# Screening crystals of three elements by band gap

Which of these 13 crystals of three elements reaches a band gap of 1.2 eV, to within 0.1 eV? To find out, we run PW91 calculations in GPAW, one crystal after another. Structure relaxation was done in an earlier step, using LDA.

Each candidate's mean atomic mass is available from the outset and is listed below.

```
candidate	mean atomic mass (u)
ZnCdTe2 (R3m)	108
GaIn3Se4 (I-42m)	91
K3NaS2 (Fd-3m)	34
Ni3Ag3Sn2 (Pmm2)	92
MgZnO2 (Cmmm)	30
ZrTiSi4 (Amm2)	42
GePbO4 (Pmn2_1)	57
Li8TiO6 (P6_3cm)	13
Hf2Al3Au (R-3m)	106
NaAg3S2 (Fd-3m)	68
Fe3Co2Ni (P4/mmm)	57
Mg2SeS (R3m)	40
WMoSi4 (P4/mmm)	65
```

The search draws on a trend seen in earlier results for crystals of three elements: a higher mean atomic mass mostly comes with a smaller band gap.

1. We start with Li8TiO6, which gives 4.3 eV.
2. That is too high, so we move to a crystal with a higher mean atomic mass: Ni3Ag3Sn2, at 92 u. It gives 0.0 eV.
3. Drawing a straight line through the two latest results, we expect the target near a mean atomic mass of 70 u. The closest remaining candidate is NaAg3S2 (68 u), which gives 1.2 eV.

This crystal meets the target within the tolerance. The search took three runs in total.